Which of 11 sheets that contain tellurium has a minimum direct gap of 0.36 eV, within 0.04 eV? The minimum direct gap is calculated for one candidate at a time with PBE+D3(BJ) in VASP.

The table below lists the mean nearest-neighbour distance for each candidate, taken from earlier calculations.

```json
[
  {"candidate": "WTeSe", "form": "turned 180°, Se over Te", "mean nearest-neighbour distance (Å)": 2.61},
  {"candidate": "LaScTe3", "form": "single layer", "mean nearest-neighbour distance (Å)": 2.88},
  {"candidate": "ScBi2SbTe4Se2", "form": "2 layers", "mean nearest-neighbour distance (Å)": 2.89},
  {"candidate": "Ga4TeSe3", "form": "2 layers", "mean nearest-neighbour distance (Å)": 2.48},
  {"candidate": "BiSbTeSe2", "form": "parallel, Se over Se", "mean nearest-neighbour distance (Å)": 2.90},
  {"candidate": "GaTe", "form": "parallel, Te over Te", "mean nearest-neighbour distance (Å)": 2.56},
  {"candidate": "InBi2SbTe3Se3", "form": "single layer", "mean nearest-neighbour distance (Å)": 2.85},
  {"candidate": "BiSbTe3", "form": "3 layers", "mean nearest-neighbour distance (Å)": 3.06},
  {"candidate": "BiSb3Te5Se", "form": "2 layers", "mean nearest-neighbour distance (Å)": 3.00},
  {"candidate": "InTeI", "form": "2 layers", "mean nearest-neighbour distance (Å)": 2.90},
  {"candidate": "Ga2In2TeSe3", "form": "2 layers", "mean nearest-neighbour distance (Å)": 2.55}
]
```

Among sheets that contain tellurium, a larger mean nearest-neighbour distance has mostly gone with a smaller minimum direct gap in earlier results, and the choice is guided by this.

For InBi2SbTe3Se3, the first candidate, the minimum direct gap comes out at 0.99 eV. With the result above the target, BiSbTe3 follows, having a mean nearest-neighbour distance of 3.06 Å, which is larger. Its result is 0.34 eV. This crystal meets the target within the tolerance and is the one sought, found after two runs.